We want the band gap of La2GeI2 (R-3m) to come to 0.24 eV, give or take 0.02 eV, and we look for the pressure that does this. Each run is an r2SCAN+rVV10 calculation in VASP. The crystal structures were relaxed beforehand with a different method, rev-vdW-DF2. We can only run the calculation at the following settings: 0, 2, 4 and 6 GPa.

Our first calculation is at 4 GPa. It gives 0.35 eV. Too high. With only one point we do not yet know which way to move, so we run at 6 GPa and get 0.24 eV. This is close enough to 0.24 eV, so the search is complete after two runs.